Goal: find, among 11 crystals that contain tin, a crystal whose minimum direct gap is within 0.10 eV of 3.41 eV. The minimum direct gap of each candidate is calculated separately with HSE03 in VASP 6.6.1. Lattice parameters and atomic positions were fixed at the values from a PBEsol relaxation.

Already available is the mean atomic mass of every candidate, as shown below.

| candidate | mean atomic mass (u) |
|---|---|
| ZrSnS4 (I-4) | 56.4 |
| SnC (P6_3mc) | 65.4 |
| ZnSnPbCl6 (P312) | 67.1 |
| Si2SnCO8 (P-4m2) | 26.2 |
| Sr2CaGa3Sn3H3 (R3) | 65.3 |
| SnPb6S7 (R-3) | 113.3 |
| Si2Sn (I-4m2) | 58.3 |
| TiSnPb2O6 (I4mm) | 67.7 |
| SnPb4TeS4 (R3m) | 120.3 |
| SnO2 (P3_221) | 50.2 |
| GeSnO4 (P2_1/c) | 42.6 |

Earlier results show a trend for crystals that contain tin. Those whose mean atomic mass is higher mostly have a smaller minimum direct gap, and this guides the selection.

The first candidate is SnC, with a minimum direct gap of 1.59 eV. Too low. Next is Si2SnCO8, whose mean atomic mass is lower at 26.2 u. Result: 4.79 eV. Joining the last two results by a straight line gives a mean atomic mass of roughly 43.1 u. Among those left, GeSnO4 is nearest at 42.6 u. It yields 2.63 eV. After three runs, the search ends without a match. The results and the guiding rule place the required mean atomic mass between 26.2 u and 42.6 u, but no untried candidate falls in that interval. The nearest value came from GeSnO4, with 2.63 eV.